Target: an electron affinity of 5.422 eV, within 0.100 eV. Candidates: 10 films with (0001) faces. Method: LDA in VASP, one calculation per candidate. The geometries come from an earlier relaxation with PBE.

For every candidate, earlier calculations provide the band gap, listed below.

| candidate | crystal structure | film | band gap (eV) |
|---|---|---|---|
| LiTaO3(0001) | R-3 | 19.3 Å | 4.36 |
| AlN(0001) | P6_3/mmc | 6.3 Å | 3.19 |
| Si2SO3(0001) | – | 7 Å, S at the surface | 2.63 |
| Sn3N4(0001) | P6_3/m | 6.9 Å | 0.20 |
| Si3N4(0001) | P6_3/m | 7.3 Å | 1.82 |
| SiO2(0001) | – | 7 Å, O at the surface | 3.39 |
| Si2SeO3(0001) | – | 7 Å, Se at the surface | 2.18 |
| ZnSnO3(0001) | R-3 | 19.1 Å | 1.51 |
| AlGaO3(0001) | R-3 | 4.5 Å | 2.63 |
| In2S3(0001) | R-3c | 8.9 Å | 1.61 |

Earlier results for films with (0001) faces show that those with a larger band gap mostly have a smaller electron affinity, which helps guide the choice.

The first candidate is Si2SeO3(0001), with an electron affinity of 4.416 eV. Since the value falls short, we turn to ZnSnO3(0001), with a smaller band gap of 1.51 eV. The result is 5.753 eV. By a straight line through the two latest points, the target corresponds to a band gap of about 1.68 eV. We pick In2S3(0001), at 1.61 eV, and get 5.377 eV. This crystal meets the target, so the search is done.